# Tuning the mean nearest-neighbour distance of AlRu (CsCl type) through the pressure

To find the pressure at which AlRu (CsCl type) attains a mean nearest-neighbour distance of 2.559 Å, within 0.002 Å, we performed a series of PBE calculations with CP2K. Since runs are possible only at 0, 3, 6 and 12 GPa, the answer is restricted to these values.

The search started from 0 GPa, which gives a value of 2.604 Å. It is known that pressure usually brings the atoms closer together. As the current result was too high, this pointed to 6 GPa as the next setting, and the run there gave 2.580 Å. From a linear estimate through the previous two runs, the target should lie at about 11.2 GPa. The closest setting that can be used is 12 GPa, and it gives 2.558 Å. The result is thus within the tolerance, and the search concluded after three runs in total.

The following table reports each of these runs in turn, following the order in which they were performed.

```
pressure (GPa),mean nearest-neighbour distance (Å)
0,2.604
6,2.580
12,2.558
```